## The transverse speed of sound across crystals of three elements and how to locate a target value

We have 10 crystals of three elements and want one with a transverse speed of sound of 2.06 km/s, give or take 0.03 km/s. The transverse speed of sound is calculated with GFN1-xTB, using tblite, for one crystal at a time.

From earlier calculations we already know the volume per atom of every candidate. These values are collected in the following table.

| candidate | structure | volume per atom (Å³) |
|---|---|---|
| Si6GeSn5 | P31m | 26.3 |
| Si5GeSn2 | Cmm2 | 23.6 |
| In7As2P5 | C2 | 27.0 |
| V4CN3 | Pm-3m | 8.4 |
| Si7GeSn2 | Imm2 | 24.0 |
| Al4GaAs5 | R3m | 22.1 |
| Ga3InP4 | P3m1 | 23.2 |
| In8AsP7 | R3 | 23.8 |
| Ga7As5P2 | R3m | 23.5 |
| Al3Ga4As7 | P1 | 23.0 |

Earlier results for crystals of three elements suggest a trend: a larger volume per atom usually comes with a lower transverse speed of sound. The choice of candidates follows this trend.

For Ga3InP4, our first candidate, the calculation gives 2.99 km/s.

Since we are above the target, we move to a larger volume per atom. The candidate is In7As2P5 (27.0 Å³), and it gives 2.07 km/s.

That is within the tolerance, so this crystal is the one we wanted.